**Selecting among crystals that contain lead by their effective electron mass**

This page records a search among 16 crystals that contain lead for an effective electron mass of 0.414 mₑ (tolerance 0.030 mₑ). Each candidate was calculated individually with PBEsol as implemented in VASP.

For each candidate, the band gap has already been calculated. These values are collected below.

| candidate | structure | band gap (eV) |
|---|---|---|
| Pb3Te2S | P-3m1 | 0.456 |
| KBaNbPbO6 | F-43m | 1.423 |
| ZnPb3Se4 | P3m1 | 0.663 |
| ZrPbN2 | P4/nmm | 0.610 |
| Pb5TeS4 | I-4m2 | 0.384 |
| SrHfSnPbO6 | P4/mmm | 2.092 |
| RbPbBr3 | Pnma | 2.681 |
| HgPb3S4 | P3m1 | 0.614 |
| GePbB2O6 | R-3 | 3.687 |
| Mg4PbTe4Se | R3m | 1.352 |
| CsPbI3 | I4/mcm | 1.333 |
| ZrTiPb2O6 | Imm2 | 2.297 |
| Al4SnPbO8 | Pm | 3.555 |
| MgCdGePbO6 | R3 | 0.574 |
| ThPbBr6 | P-31c | 3.052 |
| Ti2SnPb3O9 | Pmm2 | 1.989 |

In earlier results for crystals that contain lead, crystals with a larger band gap have mostly shown a larger effective electron mass. This observation is used to choose among the candidates. For Mg4PbTe4Se, the first candidate, the calculated effective electron mass is 0.654 mₑ. The next candidate is Pb3Te2S, selected for its smaller band gap of 0.456 eV, since the previous value was too high. Its result is 0.124 mₑ. The last two results define a straight line. It reaches the target at a band gap of about 0.946 eV. Among those left, ZnPb3Se4 is closest, at 0.663 eV, and gives 0.440 mₑ. This is the crystal that was looked for, and the search concludes after three runs.